To find out which strain along [111] under uniaxial stress brought the band gap of HfTiPb2O6 (Fm-3m) to 2.39 eV (within 0.01 eV), I did a series of calculations in Quantum ESPRESSO 7.5 with PBEsol. The calculations could only be run at 0, +1.5, +3 and +4.5 %.

The starting point was 0 %, and the run there gave 2.42 eV. The result from the first run, made at an end setting, was too high. Because no setting existed past that end, the search could only continue in one direction, and +3 % gave 2.36 eV. Drawing a straight line through the last two results put the target at roughly +1.5 %, so I ran the closest available setting, +1.5 %. It gave 2.39 eV. With that run inside the tolerance, the search was complete after three runs.